Among 15 crystals of space group P4mm, one with a formation energy of -1.70 eV/atom (tolerance 0.06 eV/atom) is sought. Each candidate is calculated in turn at the PBE+D3(BJ) level in CP2K 2026.2.

The mean atomic mass of each candidate is already known and is listed below.

```json
[
  {"candidate": "Ba2GaAuH8", "mean atomic mass (u)": 45.8},
  {"candidate": "ZnSnO2", "mean atomic mass (u)": 54.0},
  {"candidate": "CdSnO2", "mean atomic mass (u)": 65.8},
  {"candidate": "Ba2HgSnH8", "mean atomic mass (u)": 50.2},
  {"candidate": "Ba2SnPbCl8", "mean atomic mass (u)": 73.7},
  {"candidate": "Ba2GaAuBr8", "mean atomic mass (u)": 98.4},
  {"candidate": "Ba2CaSnH8", "mean atomic mass (u)": 36.8},
  {"candidate": "GaAuO2", "mean atomic mass (u)": 74.7},
  {"candidate": "Ba2SnPbH8", "mean atomic mass (u)": 50.7},
  {"candidate": "Ba2SrSnH8", "mean atomic mass (u)": 40.8},
  {"candidate": "InAuO2", "mean atomic mass (u)": 85.9},
  {"candidate": "CaIn2Si2", "mean atomic mass (u)": 65.2},
  {"candidate": "Cs2LiAgCl4", "mean atomic mass (u)": 65.3},
  {"candidate": "Ba2GaAuCl8", "mean atomic mass (u)": 68.7},
  {"candidate": "Ba2CdSnH8", "mean atomic mass (u)": 42.8}
]
```

In earlier results for crystals of space group P4mm, mean atomic mass and formation energy mostly change in opposite directions. Candidates are chosen accordingly.

Starting with Ba2SnPbCl8, the result is -1.91 eV/atom.

Below target. Next is Ba2GaAuCl8, with a lower mean atomic mass (68.7 u). Result: -1.65 eV/atom.

This crystal is the one sought, and the search ends.